## Finding the biaxial strain in the (100) plane that gives InBSb2 (P-4m2) a chosen density

For InBSb2 (P-4m2), what biaxial strain in the (100) plane gives a density of 5.925 g/cm³ within 0.006 g/cm³? Calculations with PBEsol, done in VASP 6.6.1, will tell us. The available settings are 0, +1, +2 and +3 %. Any answer therefore has to be one of these values.

We begin at 0 % and obtain 6.032 g/cm³.

The result so far is too high. Since stretching a crystal usually lowers its density, the next setting should lie on the side that corrects this, so we ran +2 %, which gave 5.922 g/cm³.

This result meets the target within the tolerance, so we stopped the search at this point.